This search aimed to find the biaxial strain in the (001) plane that brings the minimum direct gap of BeIBr (Ima2) to 4.92 eV, within 0.01 eV. All runs used r2SCAN+D3(BJ) in VASP 6.6.1. Only the settings -3.6, -2.4, -1.2 and 0 % were available for the runs.

At 0 %, the first calculation gave 5.02 eV. After the first run at the end of the range gave too high a value, the only settings left were on one side of it. We ran -1.2 % next. The result was 4.98 eV. The change was in the right direction and not large enough, so the next run went further, to -2.4 %, giving 4.92 eV. This was close enough to 4.92 eV, which ended the search after three runs.